## A search over biaxial strain in the (100) plane for a target volume per atom of Cd3Br4Cl2 (P-1)

We determine the biaxial strain in the (100) plane for which the volume per atom of Cd3Br4Cl2 (P-1) equals 26.0 Å³ within 0.1 Å³, and we do so by running LDA calculations in CP2K. We can only run the calculations at -3.6, -2.4, -1.2 and 0 %.

The first run, at 0 %, gives 26.3 Å³. The current value is too high, and stretching a crystal usually gives it more volume. The next setting is therefore -2.4 %. It returns 25.6 Å³.

We fit a straight line to the last two runs and find the target at roughly -1.0 %. Running at -1.2 %, the nearest available setting, gives 26.0 Å³. This meets the target of 26.0 Å³ within the tolerance, and the search finishes after three runs.